Task: search 8 crystals of the NiAs type for a shear modulus of 81 GPa within 3 GPa, running SevenNet-l3i5 in SevenNet for one candidate at a time.

From earlier calculations, the candidates have the following values of mean nearest-neighbour distance.

| candidate | mean nearest-neighbour distance (Å) |
|---|---|
| ScN | 2.2789 |
| SiSn | 2.8518 |
| InP | 2.7912 |
| CoAs | 2.4099 |
| CuIr | 2.6666 |
| InN | 2.3874 |
| TaAs | 2.6325 |
| FeSi | 2.3528 |

Use the trend found earlier for crystals of the NiAs type: a larger mean nearest-neighbour distance mostly means a lower shear modulus.

The search begins with CuIr, giving 73 GPa.

This is too low, so a crystal with a smaller mean nearest-neighbour distance comes next: CoAs, with a mean nearest-neighbour distance of 2.4099 Å. It gives 58 GPa.

The value for CoAs is further off than before, against the rule of thumb. Mean nearest-neighbour distance is not all that matters, and the search continues. Since the value is too low, ScN follows, its mean nearest-neighbour distance being smaller at 2.2789 Å. It yields 112 GPa.

A linear estimate places the target at about 2.3541 Å in mean nearest-neighbour distance. Of the remaining crystals, FeSi (2.3528 Å) is nearest. Result: 82 GPa.

Its value matches 81 GPa within the tolerance, so this is the crystal looked for.